The question was which of 11 crystals that contain silicon would give a minimum direct gap of 6.01 eV, with a tolerance of 0.20 eV. Candidates were calculated one after the other with SCAN in VASP. The crystal structures had been relaxed beforehand with PBE.

The following table lists the mean atomic mass, already known for each candidate.

| candidate | mean atomic mass (u) |
|---|---|
| ZrSiO4 (R-3m) | 30.6 |
| ZrSiC2 (P6_3mc) | 35.8 |
| ZnSiCl6 (R-3) | 38.3 |
| SiO2 (P4_12_12) | 20.0 |
| OsSi (P2_13) | 109.2 |
| MgSiO3 (C2/c) | 20.1 |
| Si2GeS6 (C222) | 35.7 |
| Y2SiGeO7 (Cm) | 35.5 |
| YScSi2O7 (C2) | 27.5 |
| Si6GeSn (R3m) | 45.0 |
| Mg2SiSnO6 (R3) | 29.1 |

The choice of the next candidate followed earlier results for crystals that contain silicon, in which a higher mean atomic mass was mostly accompanied by a smaller minimum direct gap.

The calculation for the first candidate, ZrSiO4, gave 4.32 eV. With the result too low, we chose MgSiO3, whose mean atomic mass of 20.1 u was lower. Its calculation gave 5.24 eV. Since the value was too low, the next candidate had a lower mean atomic mass. This was SiO2, with a mean atomic mass of 20.0 u, and it gave 5.98 eV. This was the crystal we had been looking for, and the search ended there.